The strain normal to the plane of TiH2 (I4/mmm) depends on the biaxial strain in the (110) plane, and the task is to find the setting at which it equals -1.0 % within 0.2 %. All calculations use LDA in GPAW. Runs can be carried out only at -1, -0.5, +0.5 and +1 %, so the answer has to be found among these settings.

Starting at -1 %, the calculation returns 1.6 %.

A crystal that is stretched in a plane usually gets thinner across it, as is known from physics. With the current value too high, this fixes the side on which the next setting lies, and -0.5 % was therefore run. Its result was 0.8 %.

The last two runs define a straight line that crosses the target at about +0.62 %. Of the available settings, +0.5 % is closest, and it yields -0.9 %.

This is close enough to the target to end the search, which took three runs in total.

All runs described in this section appear in the following table, listed in the sequence in which they were made.

| strain (%) | normal strain (%) |
|---|---|
| -1 | 1.6 |
| -0.5 | 0.8 |
| 0.5 | -0.9 |